At which strain along [001] under uniaxial stress does AlN (rock salt) have a volume per atom of 8.14 Å³, within 0.01 Å³? Calculations with CHGNet 0.3.0+D3(BJ) in the chgnet package provide the answer. It is worth keeping in mind that the runs are limited to a fixed set of settings, namely -1.5, -0.75, 0, +0.75 and +1.5 %.

A first calculation at −1.5 % yields 8.09 Å³. As stretching a crystal usually gives it more volume, and the present value is too low, the search moves towards 0 %. With this setting we obtain 8.14 Å³. Since this lies within the tolerance, no further runs are needed. In total the search took two runs.